We want to find the biaxial strain in the (110) plane at which Sr3TiRuO7 (I4mm) attains a volume per atom of 12.222 Å³, to within 0.030 Å³. This is done with a series of calculations using PBEsol in Quantum ESPRESSO. The settings available for the runs are limited to -4.5, -3, -1.5 and 0 %.

At 0 %, the initial run gives a value of 12.709 Å³.
The result up to this point is too high. It is known that stretching a crystal usually gives it more volume, so the setting has to be shifted accordingly, and with -3 % the calculation gives 12.242 Å³.
With this result inside the tolerance, the search stops, having taken two runs in total.